A search was made for the strain along [100] under uniaxial stress at which the volume per atom of CaMnSnO4 (Imma) equals 14.21 Å³ to within 0.01 Å³, using PBE as implemented in VASP 6.6.1. Calculations are available only at 0, +1, +2 and +3 %, so the search is confined to these settings.

The first calculation, at 0 %, gives 14.08 Å³. It is known that stretching a crystal usually gives it more volume. As the result so far was too low, the search continued with +1 %, yielding 14.13 Å³. A straight line through the last two results reaches the target at about +2.6 %. The nearest available setting is +3 %, which gives 14.21 Å³. This is close enough to the target of 14.21 Å³, and the search ended after three runs.